The question addressed was at what biaxial strain in its plane the band gap of W2MoSe2S4 (single layer) would be 1.538 eV, with a tolerance of 0.040 eV. It was answered by a series of GFN1-xTB calculations in tblite. Runs were possible only at the following settings: -3, -1.5, 0, +1.5 and +3 %.

A first calculation was carried out at 0 % and gave 1.817 eV. This was higher than the target. A single result did not show in which direction to move, so the calculation was repeated at +3 %, which gave 1.227 eV. From a linear estimate based on the last two runs, the target was expected at about +1.4 %. The next run, at +1.5 %, gave 1.515 eV. The value was within the tolerance, so the search concluded after three runs.

The following table records every run in the sequence in which it was carried out.

```
strain (%),band gap (eV)
0,1.817
3,1.227
1.5,1.515
```